At which biaxial strain in its plane does the film height of PbBr2 (single layer) reach 3.07 Å, within 0.01 Å? We answer this with PET-OMat-S calculations in UPET 0.3.1. We can run the calculation only at 0, +1.2, +2.4 and +4.8 %.

We start the search at +1.2 %, which gives 3.27 Å. This value is too high, and one run does not tell us which way to go, so we add a second run at +4.8 %. It gives 3.07 Å. Here the result reaches the target of 3.07 Å within the tolerance, and the search ends.